Question for this entry: at which share of B replaced by Al does the lattice parameter b of Mg3B2S6 (Pnnm) come to 6.6566 Å (within 0.0040 Å)? I answer it with PET-MAD-S 1.6 runs in UPET. I can only run the calculations at 0, 25, 50, 75 and 100 %.

First setting tried: 50 %. Result: 6.6761 Å.

Above target. One run is not enough to choose a direction, so next is 0 %, giving 6.8036 Å.

The last step went the wrong way, so I went to 75 %, on the other side. It gives 6.6664 Å.

Closer, but not there yet. Going further in the same direction, 100 % gives 6.6555 Å.

That matches 6.6566 Å within tolerance. Done.